The question is which of 15 crystals of space group Pmn2_1 has a formation energy of -2.5826 eV/atom, within 0.0900 eV/atom. The formation energy is calculated for one candidate at a time with PBEsol in SIESTA 5.4.2. The following table shows the mean nearest-neighbour distance of the candidates, as obtained in earlier calculations.

```
candidate   mean nearest-neighbour distance (Å)
ZrSnO4                                     2.09
Ga2AsP                                     2.39
VWO5                                       1.81
Ni4SiGe                                    2.33
TiCo2NiSi2                                 2.32
PdPtGe2                                    2.50
Pt4SiGe                                    2.43
MoSnO4                                     2.02
NiPtSiGe                                   2.37
NiPdSiGe                                   2.39
Pt2SiSn                                    2.54
VCo2NiSi2                                  2.30
Ti2Ni2SiGe                                 2.40
HfWO5                                      1.89
TiWO5                                      1.81
```

Earlier results for crystals of space group Pmn2_1 show that those with a larger mean nearest-neighbour distance mostly have a higher formation energy. This guides the choice of the next candidate.

I start with Ni4SiGe, which gives -0.4794 eV/atom. Above target. The next choice is TiWO5, with a smaller mean nearest-neighbour distance of 1.81 Å, giving -2.6426 eV/atom. This is the crystal that was looked for, so the search ends here.